Calculations with GFN1-xTB in tblite 0.8.0 determine at which strain along [0001] under uniaxial stress the mean nearest-neighbour distance of Si4SnC5 (R3m) reaches 1.9346 Å, to within 0.0010 Å. Only the settings -1.6, -0.8, 0, +0.8 and +1.6 % can be computed.

At −1.6 %, the first run yields 1.9233 Å.

It is known that stretching a crystal usually moves its atoms apart. The value so far is too low, so the search continues with 0 %, which yields 1.9349 Å.

This is within the tolerance, so the search ends.

Between the runs, interpolation gives about −0.041 % for a value of exactly 1.9346 Å.